Take 10 crystals of space group R-3c. We look for a minimum direct gap of 8.0 eV, with a tolerance of 0.2 eV. We calculate one crystal after another with HSE06 in the unnamed plane-wave code. The geometries were fixed in advance. They had been relaxed with PBE. We do know the mean atomic mass of every candidate. The table lists it:

| candidate | mean atomic mass (u) |
|---|---|
| AlBO3 | 17.16 |
| Al2O3 | 20.39 |
| Ga2O3 | 37.49 |
| LaGaO3 | 51.33 |
| In2O3 | 55.53 |
| ScBO3 | 20.75 |
| NbCuO3 | 40.89 |
| Sc2O3 | 27.58 |
| GaBO3 | 25.71 |
| Rh2O3 | 50.76 |

For crystals of space group R-3c, a higher mean atomic mass mostly goes with a smaller minimum direct gap. That is what earlier results show. So it guides which candidate we pick. Take Ga2O3 first. It gives 4.3 eV. The result is too low, so the next mean atomic mass should be lower. AlBO3 has 17.16 u. It gives 7.9 eV. That is close enough to the target. This crystal is the one, and it took two runs to find.